Selection from crystals that contain aluminium by minimum optical phonon frequency

Among 14 crystals that contain aluminium, a crystal with a minimum optical phonon frequency of 63.8 cm⁻¹, within 5.0 cm⁻¹, is sought. Each candidate is calculated in turn with PBEsol using the unnamed plane-wave code.

For each candidate, the bulk modulus from previous calculations is given in the table below.

| candidate | structure | bulk modulus (GPa) |
|---|---|---|
| TiNbAlMo | F-43m | 176 |
| LuAl2 | cubic Laves | 89 |
| V2Al | I4/mmm | 160 |
| TiAl10W | P312 | 114 |
| Al3InBAs5 | R3m | 73 |
| AlAgPtRu | F-43m | 206 |
| Al7Ru | Cmmm | 116 |
| Hf2Al3Rh | R-3m | 150 |
| Ti3AlRu2 | P4/mmm | 178 |
| Al3Pd5 | Cmmm | 178 |
| AlN | NiAs type | 252 |
| Al2Cu2TeS3 | C2 | 80 |
| ZrAlNi2 | P6_3/mmc | 163 |
| TiTaAlRh | P4mm | 169 |

Earlier results for crystals that contain aluminium show that a higher bulk modulus mostly comes with a higher minimum optical phonon frequency. This trend guides the choice of candidates. The search starts with Ti3AlRu2, which gives 121.7 cm⁻¹. Since the value exceeds the target, a crystal with a lower bulk modulus is chosen next. This is Al7Ru, at 116 GPa, which gives 119.8 cm⁻¹. Too high. Moving to a lower bulk modulus, the next candidate is Al3InBAs5 (73 GPa), with a result of 37.0 cm⁻¹. From a straight line through the last two results, the target corresponds to a bulk modulus of about 87 GPa. The nearest candidate left is LuAl2, with 89 GPa. It gives 110.8 cm⁻¹. A linear estimate based on the last two results points to a bulk modulus of about 79 GPa, and Al2Cu2TeS3, the nearest remaining candidate at 80 GPa, yields 69.4 cm⁻¹. The search ends without a match. From the results so far and the rule that guided the search, the wanted crystal should have a bulk modulus between 73 GPa and 80 GPa, but none of the untried candidates lies in that interval. The closest result was that of Al2Cu2TeS3, at 69.4 cm⁻¹.